Which crystal has a formation energy of -1.554 eV/atom, within 0.100 eV/atom? There are 11 crystals that contain oxygen to choose from. We calculate the formation energy for one at a time, with rVV10 in VASP. Earlier calculations give the volume per atom of each candidate. They are listed below.

| candidate | volume per atom (Å³) |
|---|---|
| In2Ge2O5 (P-3m1) | 14.0 |
| MgZn3O4 (R-3m) | 10.2 |
| Sc2GaInO6 (R3) | 11.9 |
| Pb2TeO (P-4m2) | 27.7 |
| BaSiO3 (cubic perovskite) | 11.4 |
| NbSO (Pm) | 17.1 |
| MgSn3O4 (Amm2) | 18.4 |
| MgSnO2 (P4mm) | 18.0 |
| ScAuO2 (P4/mmm) | 14.8 |
| SnO (P4/nmm) | 18.7 |
| Cu2C2SN2O (Pm) | 16.0 |

Among crystals that contain oxygen, a larger volume per atom mostly goes with a higher formation energy. This is known from earlier results, and it guides our choice. For Cu2C2SN2O, the first candidate, we get -0.115 eV/atom. The value exceeds the target. Next is MgZn3O4, with a smaller volume per atom, namely 10.2 Å³. The calculation gives -1.831 eV/atom. Draw a straight line through the last two points. It meets the target near a volume per atom of 11.1 Å³. The closest remaining candidate is BaSiO3 (11.4 Å³). The result is -2.673 eV/atom. For BaSiO3 the value moved the wrong way. The rule of thumb fails here. The volume per atom alone does not decide the result. We continue. We are too low. A crystal with a larger volume per atom should help. ScAuO2 has 14.8 Å³ and gives -1.587 eV/atom. So this is the crystal we wanted. The search took four runs.